### Picking a crystal by its electron affinity from among films that contain oxygen

Among 9 films that contain oxygen, I looked for an electron affinity of 6.181 eV to within 0.100 eV, calculating one candidate at a time with LDA in VASP. The structures themselves come from an earlier relaxation with PBEsol. Before choosing, it helps to look at the band gap of the candidates, which earlier calculations have already supplied. The table below gathers them.

```
candidate      crystal structure    film  band gap (eV)
Mg3ZnO4(110)              P4/mmm  10.6 Å            2.5
SrHfO3(001)                 Pnma  11.5 Å            3.7
CdSnO3(0001)                 R-3  20.0 Å            1.4
MgO(10-10)              wurtzite   5.7 Å            2.9
AlNO4(100)                  P2_1   7.8 Å            2.1
GeSnO4(110)               I4_1md   9.2 Å            1.7
Cu2O(111)                  Pn-3m   9.7 Å            0.6
TaInO4(001)                 P2/c   7.8 Å            2.6
MgZnO2(10-10)               R-3m   5.2 Å            0.6
```

Earlier results for films that contain oxygen show that those with a larger band gap mostly have a smaller electron affinity, and I used this to guide my choice.

The search opens with GeSnO4(110), whose electron affinity turns out to be 6.663 eV.

Since the value is too high, I chose Mg3ZnO4(110), with a band gap of 2.5 eV, which is larger. The result is 2.671 eV.

A straight line through the last two results puts the target at a band gap of about 1.8 eV. Of the remaining candidates, AlNO4(100) comes nearest (2.1 eV), and it gives 6.152 eV.

With this, the search is over: this crystal is the one I was after.